**A target minimum direct gap among crystals that contain magnesium**

Here are 10 crystals that contain magnesium. We want one whose minimum direct gap comes to 3.6 eV, within 0.2 eV. Candidates are calculated one after another with r2SCAN+D3(BJ) in the unnamed plane-wave code. The geometries used here were relaxed in advance with r2SCAN.

Each candidate comes with a known mean atomic mass:

| candidate | structure | mean atomic mass (u) |
|---|---|---|
| MgHfO3 | R-3 | 50.2 |
| Mg2Zn3CdO6 | Cm | 37.8 |
| MgZn2Cd2Te5 | R3m | 101.8 |
| MgSc2GeO6 | P2_1/c | 28.3 |
| Mg3Al2SnO8 | Cm | 26.7 |
| Mg4CdTe4Se | R-3m | 79.9 |
| Mg4ClF7 | Pm | 22.1 |
| MgSiP2 | I-42d | 28.6 |
| MgCd4Te4S | Cm | 101.6 |
| LaMg2TaO6 | C2/m | 46.4 |

Among crystals that contain magnesium, a higher mean atomic mass usually goes with a smaller minimum direct gap. The search uses this as a guide.

1. Starting with MgSiP2, we get 1.6 eV.
2. The result is too low. The next pick is Mg3Al2SnO8, with a lower mean atomic mass of 26.7 u. It returns 3.7 eV.

That result is close enough to the target of 3.6 eV. The search ends with this crystal.